Searching films that contain oxygen for a chosen electron affinity

Which of 11 films that contain oxygen gives an electron affinity of 5.10 eV? We accept results within 0.10 eV. Calculations use WC in GPAW, one candidate at a time. Before these calculations, all structures had been relaxed with PBEsol. Earlier calculations give the band gap of each candidate. The table below lists them.

```
candidate      crystal structure                     film  band gap (eV)
Zn3CdO4(010)                  Cm                    8.3 Å            1.0
LiGaO2(11-20)               R-3m                    8.7 Å            2.6
TiO2(010)                   Pbca                    4.6 Å            3.3
GaPO4(100)                   I-4                    4.9 Å            3.1
MgZnO2(001)                    –  11 Å, Zn at the surface            1.4
HfTiO4(100)                 Pmma                    3.9 Å            2.7
SnO2(001)                 rutile                    8.0 Å            0.6
Ta2O5(010)                     –   13 Å, O at the surface            0.7
Hf5Se2O8(100)                  –  12 Å, Se at the surface            0.2
Ti3S2O4(001)                   –    7 Å, S at the surface            1.0
Li2GeO3(100)              Cmc2_1                    9.6 Å            3.7
```

The choice is guided by earlier results for films that contain oxygen. They show that a larger band gap mostly comes with a smaller electron affinity. Candidate 1 is TiO2(010). It gives 4.87 eV. This is too low. So we pick a crystal with a smaller band gap: GaPO4(100), at 3.1 eV. It gives 5.16 eV. The result is close enough to the target. So this crystal is the one we wanted.